## Searching crystals that contain niobium for a target density of states near the Fermi level

Among 8 crystals that contain niobium, we want the one whose density of states near the Fermi level lies within 0.009 states/eV per atom of 0.446 states/eV per atom. We calculate the density of states near the Fermi level for one candidate at a time with r2SCAN+D3(BJ), using VASP.

The table below gives the known mean atomic mass of each candidate.

| candidate | mean atomic mass (u) |
|---|---|
| NbWMoS6 (Cm) | 62.8 |
| NbAlTe2Se2 (P-6m2) | 88.8 |
| NbSbS4 (Cm) | 57.2 |
| NbWTeSe3 (P3m1) | 106.9 |
| NbAlAs2I2 (P2/m) | 87.3 |
| NbAlAs2Cl2 (P2/m) | 56.8 |
| NbAlAs2Br2 (P2/m) | 71.6 |
| NbSnS4 (P-3m1) | 56.6 |

Among crystals that contain niobium, a higher mean atomic mass has mostly gone with a higher density of states near the Fermi level in earlier results, and this guides which candidate to try next.

We start with NbWMoS6. It gives 0.304 states/eV per atom.

Since the value is too low, the next choice is NbAlAs2Br2, whose mean atomic mass of 71.6 u is higher. It yields 0.452 states/eV per atom.

That result is within the tolerance, so this crystal is the one sought.